## Searching among crystals that contain boron for a given density

Which of 11 crystals that contain boron has a density of 4.7 g/cm³, within 0.3 g/cm³? The density is calculated with MACE-MPA-0 in MACE 0.3.16, one candidate at a time. The candidates and their known mean atomic masses are listed here.

```
candidate   structure  mean atomic mass (u)
Al2B3P3N2          Cm                 20.73
WMoB4           P-6m2                 53.84
Fe2CoMo3B3       Amm2                 54.54
ScGa3B3           R3m                 40.94
Ta6WB7           C2/m                 96.09
BSbO3          P2_1/m                 36.11
BSbO4          P6_422                 32.76
Fe2B           I4/mcm                 40.83
SiB4             R-3m                 14.27
YFeBC            P4mm                 41.89
BSbO4        I4_1/amd                 32.76
```

Among crystals that contain boron, a higher mean atomic mass has mostly gone with a higher density in earlier results. The choice of candidates follows this.

1. Ta6WB7 is calculated first and gives a density of 13.3 g/cm³.
2. This is too high, so a crystal with a lower mean atomic mass is next: Fe2B, with 40.83 u. It gives 7.5 g/cm³.
3. Since the value is too high, the search moves to a lower mean atomic mass. Al2B3P3N2, with 20.73 u, gives 2.8 g/cm³.
4. To raise the value, a candidate with a higher mean atomic mass is taken: BSbO4 (P6_422), at 32.76 u. The result is 3.7 g/cm³.
5. Since the value is too low, the search moves to a higher mean atomic mass. BSbO3, with 36.11 u, gives 4.1 g/cm³.

No crystal was found. The mean atomic mass sought lies between 36.11 u and 40.83 u, according to the results obtained and the rule that directed the search. There is no untried candidate within these bounds. Of the crystals computed in five runs, BSbO3 came closest, with 4.1 g/cm³.